# Matching a wanted Debye temperature within crystals of space group Amm2

We have 9 crystals of space group Amm2 and want one whose Debye temperature is 446.7 K, give or take 10.0 K. The Debye temperature is calculated with PBEsol in VASP, one candidate at a time. For each candidate, the volume per atom is known from calculations done before. The values are:

| candidate | volume per atom (Å³) |
|---|---|
| ZnSiO3 | 13.057 |
| Zn4Te3Se | 26.529 |
| Zn4TeSeS2 | 22.083 |
| GaIn3SbP3 | 26.091 |
| V3CN2 | 9.233 |
| MgV2ZnO6 | 13.880 |
| K2PtI3Br | 38.787 |
| La2AlSi | 26.203 |
| Ca2ZnAg | 25.747 |

Earlier results for crystals of space group Amm2 show that those with a larger volume per atom mostly have a lower Debye temperature. We use this to guide the choice. The search opens with GaIn3SbP3. Its Debye temperature is 281.0 K. Too low. Going to a smaller volume per atom, we tried Zn4TeSeS2 (22.083 Å³) and got 288.1 K. To bring the value up to the target, we chose a crystal with a smaller volume per atom, namely MgV2ZnO6 at 13.880 Å³. The result is 424.9 K. A linear estimate from the last two results points to a volume per atom near 12.573 Å³. The nearest remaining candidate is ZnSiO3 (13.057 Å³), which gives 490.7 K. After four runs, we have not found the crystal we were looking for. The results and the search rule point to a volume per atom between 13.057 Å³ and 13.880 Å³, aiming at 446.7 K, yet no candidate left to try has a value there. Of everything computed, MgV2ZnO6 came closest with 424.9 K.